## Choosing the pressure at which BeAl (WC type) attains a required volume per atom

We want the pressure at which BeAl (WC type) has a volume per atom of 12.31 Å³, within 0.08 Å³. To find it, runs are made with rev-vdW-DF2 in VASP 6.6.1. The choice of settings is limited to 0, 4, 8, 12 and 16 GPa, and no further values can be calculated.

The first run, at 12 GPa, gives 11.51 Å³.
As things stand the result is too low. We know that pressure lowers the volume per atom, and this points towards 4 GPa. That setting gives 12.31 Å³.
That is close enough to the target to count, and the search ends here.